The task is to find, among 9 crystals that contain titanium, one with a minimum direct gap of 6.26 eV within 0.10 eV. The minimum direct gap is calculated with HSEsol in the unnamed code, candidate by candidate. Relaxation of the structures was done earlier, with r2SCAN.

The mean atomic mass of each candidate is already known:

<table>
<tr><th>candidate</th><th>structure</th><th>mean atomic mass (u)</th></tr>
<tr><td>TiSi2O6</td><td>C222</td><td>22.2</td></tr>
<tr><td>Zr2HfTiO8</td><td>Amm2</td><td>44.7</td></tr>
<tr><td>Ba2TiPbO6</td><td>Amm2</td><td>62.6</td></tr>
<tr><td>BaSrHfTiO6</td><td>F-43m</td><td>54.7</td></tr>
<tr><td>BaSrZrTiO6</td><td>Pmm2</td><td>46.0</td></tr>
<tr><td>Y2TiSiO7</td><td>Cm</td><td>33.3</td></tr>
<tr><td>ZrHfTi2O8</td><td>C2/m</td><td>41.1</td></tr>
<tr><td>Sr2HfTiO6</td><td>Amm2</td><td>49.8</td></tr>
<tr><td>LiTiSnBiO6</td><td>R3</td><td>47.8</td></tr>
</table>

For crystals that contain titanium, earlier results link a higher mean atomic mass mostly to a smaller minimum direct gap. The next candidate is chosen accordingly. Starting with BaSrHfTiO6, we obtain a minimum direct gap of 3.98 eV. Too low. We move to a lower mean atomic mass and take Y2TiSiO7 (33.3 u), which gives 6.24 eV. This is the crystal that was looked for, and the search ends.